### Which of the films that contain indium reaches the wanted band gap?

This page follows a search among 12 films that contain indium for a band gap of 1.88 eV, within 0.08 eV. Each candidate gets its own r2SCAN calculation in VASP 6.6.1.

We start from the mean nearest-neighbour distance of each candidate, which earlier calculations provide. These values appear in the table below.

```
candidate           crystal structure    film  mean nearest-neighbour distance (Å)
InAgS2(110)                     I-42d   6.3 Å                                 2.43
Ga2InAs3(010)                    Imm2   6.2 Å                                 2.48
Ga3In2SbAs4(11-20)                R3m   4.2 Å                                 2.46
Al2In(11-20)                CdI2 type   7.5 Å                                 2.81
Li2InNi(110)                    F-43m   8.7 Å                                 2.57
NaInSe2(11-20)                   R-3m   9.9 Å                                 2.71
AlInO3(11-20)                     R3c   7.7 Å                                 1.90
GaInAs2(100)                   Pmn2_1   8.3 Å                                 2.48
InAs(110)                 zinc blende  10.8 Å                                 2.63
LiInSi2O6(001)                   C2/c   5.1 Å                                 1.68
Ga2In3P5(100)                   I-4m2   6.0 Å                                 2.45
In3SbAsP(100)                    Imm2   8.7 Å                                 2.62
```

Earlier results for films that contain indium suggest a rule of thumb. If the mean nearest-neighbour distance is larger, the band gap is mostly smaller, and this steers the search.

Our first calculation, for Ga2InAs3(010), yields 0.37 eV. Since the value is too low, we try AlInO3(11-20), which has a smaller mean nearest-neighbour distance (1.90 Å). It gives 2.33 eV. Too high, so we pick InAgS2(110), with a larger mean nearest-neighbour distance of 2.43 Å, and get 1.90 eV. The search therefore ends with this crystal as the one we are looking for.